Tuning the density of GaInAs2 (R3m) by biaxial strain in the (0001) plane

For GaInAs2 (R3m), the biaxial strain in the (0001) plane is sought at which the density equals 5.09 g/cm³ to within 0.01 g/cm³. The runs are done with PET-OMat-S in UPET 0.3.1. The available settings are limited to -1.2, 0, +1.2 and +2.4 %.

A first calculation at 0 % yields 5.18 g/cm³. So far the value was too high. The next setting, +2.4 %, lies on the side indicated by the fact that stretching a crystal usually lowers its density. Its result was 5.00 g/cm³. A linear estimate points to roughly +1.2 %, so the next run is at the nearest setting, +1.2 %. It gives 5.09 g/cm³. The value is close enough to the target, so no further run is needed. The search took three runs.